The goal is a lattice parameter a of 5.6398 Å for Ca2TaSbO6 (I4/m), within 0.0040 Å, by adjusting the pressure. The runs below were done with r2SCAN+D3(BJ) in the unnamed code. The set of settings is fixed at 0, 2, 4 and 6 GPa, and runs outside that set are not possible.

At 0 GPa the result is 5.7006 Å. Here it helps to recall that pressure usually shortens the lattice parameters. The value is currently too high, so the next run uses 4 GPa and gives 5.6398 Å. That is within tolerance of the target, so the search stops here.